At which thickness of a film with (11-20) faces does the mean nearest-neighbour distance of MgCd3Se3S (R3m) hit 2.5275 Å, within 0.0003 Å? We find out by running PBEsol calculations in VASP. The choice is restricted to the settings we can actually run, which are 4.2, 6.4, 8.5 and 10.6 Å.

The first run, at 10.6 Å, gives 2.5368 Å. Run one was already at the end of the range, and the value was too high. That leaves one direction to go, so the next run used 6.4 Å. Result: 2.5274 Å. The search ends here, since this is within the tolerance. Total: two runs.